Calculations with PBE in VASP were used to find the biaxial strain in the (11-20) plane at which Mg2PBr (R3m) attains a density of 2.34 g/cm³, within 0.01 g/cm³. Calculations can be performed only at the following settings: -3, -2, -1 and 0 %.

The calculation at −3 %, the first of the series, gave 2.43 g/cm³. The result up to this point was too high. This, together with the fact that stretching a crystal usually lowers its density, led to −1 % being calculated next, and 2.37 g/cm³ was obtained. A linear estimate from the last two runs places the target near 0.0 %. The run was made at 0 %, the closest setting available, and gave 2.34 g/cm³. With this, the target was reached to within the tolerance after three runs in total.